Calculations with LDA in FLEUR MaX-R8.1 are used to search 14 crystals with the rock-salt structure. The target is an effective hole mass of 0.759 mₑ, with a tolerance of 0.030 mₑ. One candidate is calculated at a time. The structures used here come from an earlier relaxation with PBEsol.

Earlier calculations give the band gap for every candidate. The following table lists them.

```
candidate  band gap (eV)
CsF                 5.19
CsH                 1.88
MgO                 4.62
LiBr                4.86
KH                  3.06
SrSe                1.98
NaCl                4.78
SrO                 3.15
NaBr                3.84
CaSe                1.83
BaSe                1.79
CaTe                1.33
CaO                 3.47
RbH                 2.49
```

Earlier results suggest a rule that holds for crystals with the rock-salt structure. Where the band gap is larger, the effective hole mass is mostly larger as well. We follow this rule in choosing candidates.

The starting candidate is CaSe. The value obtained is 0.371 mₑ. The result lies below the target. We therefore turn to a crystal with a larger band gap: SrO, at 3.15 eV. Its value is 0.807 mₑ. A linear estimate from the last two results points to a band gap near 3.00 eV. The closest candidate left is KH, with 3.06 eV. Its value is 1.029 mₑ. Against expectation, KH moved away from the target. The band gap is a useful guide, but not a complete one. We proceed. With the value above the target, we moved to SrSe, whose band gap of 1.98 eV is smaller, and found 0.395 mₑ. A straight line through the last two results puts the target at a band gap of about 2.60 eV. Of the remaining candidates, RbH comes nearest, at 2.49 eV. It gives 0.772 mₑ. This crystal meets the requirement, and the search ends.